At which biaxial strain in the (0001) plane does the density of TaP (WC type) come to 10.71 g/cm³, within 0.03 g/cm³? We settle this by calculations with PET-OMat-S in UPET 0.3.1. Calculations are available only at the following settings: -1.2, 0, +1.2 and +2.4 %.

The first run, at 0 %, gives 11.04 g/cm³. The value so far is too high. Since stretching a crystal usually lowers its density, the next setting to try is +1.2 %, which gives 10.86 g/cm³.

Following a straight line through the previous two results leads to about +2.2 %, so the next run is at +2.4 %. It gives 10.69 g/cm³. With that, the target is met within the tolerance, and the search ends.